## Finding the thickness of a hydrogen-capped film with (110) faces that gives SiGe (zinc blende) the wanted band gap

Our question is this: which thickness of a hydrogen-capped film with (110) faces brings the band gap of SiGe (zinc blende) to 2.84 eV, to within 0.06 eV? To find out, we run calculations with PBE0@PBE in GPAW 26.7.0. A different method, r2SCAN, was used earlier to relax the crystal structures. Only the settings 3.9, 5.9, 7.8 and 9.8 Å can be used for the runs, so we have to pick from this list.

We start at 3.9 Å and get 3.54 eV. Here is what we know so far: the first run used the end of the range, and its value is too high. The remaining settings all lie on one side of it. Trying 7.8 Å next, we get 2.49 eV. Since the results at 3.9 Å and 7.8 Å are on either side of the target, we pick 5.9 Å, between the two. This gives 2.82 eV. This falls within the tolerance, so the search is finished.